The question is at which strain along [010] under uniaxial stress the density of NbW3Se4S4 (Pm) reaches 8.016 g/cm³, within 0.008 g/cm³. Calculations with PBE+D3(BJ) in VASP answer it. Runs are available only at -1.5, -0.75, 0, +0.75 and +1.5 %.

The first run, at 0 %, gives 7.971 g/cm³. The last result was too low. The next setting was chosen on the side indicated by a known effect. That effect is that stretching a crystal usually lowers its density. With −0.75 %, the value is 8.011 g/cm³. This is within the tolerance of the target, so the search stops.